**Pt4Te2Se3S3 (Pm): setting the lattice parameter a by share of Pt replaced by Sn**

Goal: find the share of Pt replaced by Sn at which the lattice parameter a of Pt4Te2Se3S3 (Pm) reaches 6.1595 Å, within 0.0500 Å. Calculations with PBEsol in VASP 6.6.1 are used to answer this. Only 0, 25, 50, 75 and 100 % are available as settings for the runs.

First run at 50 %: 5.6410 Å. The value lies below the target. Since one run cannot tell which direction helps, a second is made at 100 %, with 6.2668 Å. Bracketed by 50 % and 100 %. Next is 75 %, which sits between them, with 6.1385 Å. That is within tolerance, so the search stops here.